We want to find the biaxial strain in the (001) plane at which GaCdCu (Pmmm) has a Fermi velocity of 10.55 ×10⁵ m/s, give or take 0.01 ×10⁵ m/s. To find it, we run PBEsol calculations in Quantum ESPRESSO. The available settings are limited to -2.25, -1.5, -0.75 and 0 %.

The first run, at 0 %, gives 10.47 ×10⁵ m/s. The value from the first run, made at one end of the range of settings, is too low. The remaining candidates all lie on one side of it. Taking -1.5 % next, we get 10.59 ×10⁵ m/s. Drawing a straight line through the last two results, we expect the target near -1.00 %. We take the closest available setting, -0.75 %, and get 10.55 ×10⁵ m/s. This lies within the tolerance around the target of 10.55 ×10⁵ m/s, and the search stops after three runs.